Target elastic constant C11: 222.1 GPa, within 10.0 GPa. Candidates: 12 crystals that contain zinc. Calculated one by one, SevenNet-l3i5+D3(BJ), SevenNet.

Earlier calculations give the mean nearest-neighbour distance of each candidate. They are listed below.

| candidate | mean nearest-neighbour distance (Å) |
|---|---|
| HfZn2SiO6 (R3) | 1.8718 |
| ZnAlTlO4 (R3m) | 1.9715 |
| Zn3Cd2Te5 (R3m) | 2.6879 |
| ZnInTlO4 (R3m) | 2.0989 |
| ZnS (P6_3mc) | 2.3304 |
| ZnCd3Te2Se2 (P3m1) | 2.6563 |
| ZnSnO3 (R3m) | 2.0490 |
| Zn3AlGaO6 (R3m) | 1.9454 |
| MgZnSe2 (R3m) | 2.4787 |
| ZnGaTlO4 (R3m) | 2.0169 |
| HfZn2GeO6 (R3) | 1.9494 |
| Zn2PBr (P3m1) | 2.3763 |

Among crystals that contain zinc, earlier results link a larger mean nearest-neighbour distance to a lower elastic constant C11 in most cases. The choice follows this.

Run 1 is ZnAlTlO4. Its elastic constant C11 comes out at 202.9 GPa.

Under target, so smaller mean nearest-neighbour distance next. Candidate Zn3AlGaO6, mean nearest-neighbour distance 1.9454 Å. Result: 231.9 GPa.

This is the crystal we were looking for. The search ends.